**Share of Te replaced by Se and the band gap of WMoTe4 (single layer)**

We search for the share of Te replaced by Se that brings the band gap of WMoTe4 (single layer) to 1.548 eV within 0.020 eV, using PBEsol in GPAW 26.7.0. The setup permits calculations at 0, 37.5, 50, 75 and 100 % and at no other settings.

We start at 37.5 % and obtain 1.288 eV.

That is too low, and one run does not show which way to go, so the second run uses 50 %. It gives 1.331 eV.

We need to go further in the same direction and run 75 %, which returns 1.437 eV.

The step helps but does not reach the target. The next run, at 100 %, gives 1.548 eV.

This meets the target: 100 % gives 1.548 eV, after four runs.

All runs described so far appear in the table below in the order they were made.

```
share replaced (%)  band gap (eV)
37.5                        1.288
50                          1.331
75                          1.437
100                         1.548
```